# Density of Al2O3 (R3m) as a function of biaxial strain in the (0001) plane

At which biaxial strain in the (0001) plane does the density of Al2O3 (R3m) come to 3.66 g/cm³, within 0.01 g/cm³? Runs with r2SCAN in the unnamed code were made to find out. No runs were possible between or beyond the listed settings, which were -0.75, 0, +0.75 and +1.5 %.

The search began at 0 %, which gave 3.75 g/cm³.

Because stretching a crystal usually lowers its density and the value so far was too high, the setting +0.75 % was tried next. It gave 3.71 g/cm³.

A linear estimate from the last two runs put the target at about +1.69 %. The run was made at +1.5 %, the nearest available, and gave 3.67 g/cm³.

The value lay within the tolerance, which ended the search.